We seek the biaxial strain in the (010) plane at which CdHg3O4 (Pm) has a volume per atom of 14.886 Å³, to within 0.020 Å³. The volume per atom is calculated with LDA using CP2K 2026.2. Consider only -2, -1, 0, +1 and +2 %, since runs at any other setting are not possible here.

The first run, at 0 %, gives 14.801 Å³. With the value too low, the next setting is chosen on the side indicated by the fact that stretching a crystal usually gives it more volume. This is +2 %, and the result is 14.985 Å³. The line through the two most recent results meets the target at roughly +0.9 %. Rounded to an available setting, this is +1 %, giving 14.895 Å³. Result: +1 %, with 14.895 Å³, which is within tolerance of the target 14.886 Å³.